For SiGe (P6_3mc), the biaxial strain in the (10-10) plane was sought at which the calculated density equals 3.864 g/cm³ within 0.005 g/cm³. All runs used r2SCAN in the unnamed plane-wave code. Runs are restricted to -0.5, 0, +0.5 and +1 %.

A value of 3.927 g/cm³ is obtained in the first run, at 0 %.

It is known that stretching a crystal usually lowers its density. With the current value too high, +1 % is chosen next and yields 3.866 g/cm³.

That is close enough to 3.864 g/cm³, and the search concludes after two runs.